At which biaxial strain in the (001) plane does the in-plane stress of Ti2TaNi2PdGe3 (Amm2) reach 2.5 GPa, within 0.5 GPa? Calculations with PBEsol in VASP 6.6.1 answer this. Calculations can be run only at the settings -1.5, -0.75, +0.75 and +1.5 %, so the answer has to be taken from among these values.

The first run, at -1.5 %, gives -4.7 GPa. Here the value is too low, and more stretching needs more tensile stress. This points to +0.75 % as the next setting, which yields 2.2 GPa. The target, 2.5 GPa, is reached within the tolerance, so the search ends.